Which of the single layers has the wanted electron affinity

Here we look for a crystal among 14 single layers with an electron affinity of 4.94 eV, within 0.20 eV, calculating the electron affinity with PBEsol in GPAW candidate by candidate.

Here are the candidates together with their band gap, as found in earlier calculations.

```
candidate	band gap (eV)
Mg3Br4Cl2	5.16
MgGeI4	2.41
W3Te4S2	1.32
CaH2O2	3.75
KF	5.24
MgBr2	4.83
FeCl3	0.29
AgSbBr4	1.30
GeSn3C4	1.36
In2S3	1.73
Al4Ga2Se5S	2.08
SiGe10P12C	1.21
Si5C3	1.29
Sc2PbTe4	0.73
```

The choice here is guided by earlier results for single layers, where a larger band gap has mostly come with a smaller electron affinity.

The first candidate is In2S3, and its electron affinity comes out as 4.18 eV.

That is below the target. Next comes Sc2PbTe4, with a smaller band gap of 0.73 eV, and it gives 4.62 eV.

The value falls short, so the search turns to FeCl3, whose band gap is smaller at 0.29 eV. Its result is 6.71 eV.

After three runs, the search ends without a match. The results so far and the rule that guided the search point to a band gap between 0.29 eV and 0.73 eV, but none of the untried candidates falls in that range. The closest result was that of Sc2PbTe4, at 4.62 eV.